At which biaxial strain in the (010) plane does the volume per atom of HfSnS4 (Imma) come to 23.634 Å³, within 0.040 Å³? Calculations with PBE in Quantum ESPRESSO 7.5 are used to answer this. The available settings are limited to -2.25, -1.5, -0.75 and 0 %.

The search begins at 0 %, which gives 24.174 Å³.

The next run uses -0.75 % and gives 23.904 Å³. It was chosen because the value so far is too high and stretching a crystal usually gives it more volume.

The linear estimate from the last two runs is about -1.50 %. The closest setting that can be run is -1.5 %, and it gives 23.644 Å³.

The value falls inside the tolerance, which ends the search.

The table lists the runs above in the sequence in which they were made.

| strain (%) | volume per atom (Å³) |
|---|---|
| 0 | 24.174 |
| -0.75 | 23.904 |
| -1.5 | 23.644 |